The lattice parameter b of CdS (wurtzite) as a function of share of S replaced by Te

My aim in this section is to find the share of S replaced by Te at which CdS (wurtzite) attains a lattice parameter b of 7.3240 Å, to within 0.0400 Å. The calculations were done with PET-OMAD-S, using UPET 0.3.1. Calculations are available only at the following settings: 0, 25, 50, 75 and 100 %.

The first run, at 0 %, gives 7.1467 Å. I began at one end of the range of settings, and the result there was too low. All remaining candidates lie on the opposite side, so the second run uses 25 %. It gives 7.3293 Å. This meets the target of 7.3240 Å within the tolerance, which concludes the search.